Goal: the thickness of a film with (010) faces that brings the density of states near the Fermi level of LiZrNbCu (Pmm2) to 0.912 states/eV per atom, within 0.002 states/eV per atom. Each run is a calculation with LDA in SIESTA. Before these calculations, all structures were relaxed with PBE. The calculations can be set up at 6.5, 10.9, 15.2 and 19.5 Å, and at no other settings.

I start at 19.5 Å, which gives 0.903 states/eV per atom.

The starting point was the extreme setting, and the value it produced was too low. Because no setting lies further out, the remaining candidates are all on one side. Running 10.9 Å gives 0.912 states/eV per atom.

With this result inside the tolerance, the search is complete after two runs.